To find the strain along [110] under uniaxial stress giving ZrHfO4 (P-4m2) a minimum direct gap of 6.39 eV (tolerance 0.02 eV), a series of HSE06@PBE calculations was run in GPAW. All calculations used geometries relaxed beforehand with PBEsol. Calculations are available only at the following settings: 0, +1, +2 and +3 %.

At +1 %, the calculated value is 6.32 eV. As the value is too low and one run gives no direction, a second calculation is performed at 0 %, with the result 6.40 eV. This is within the tolerance, and the search ends.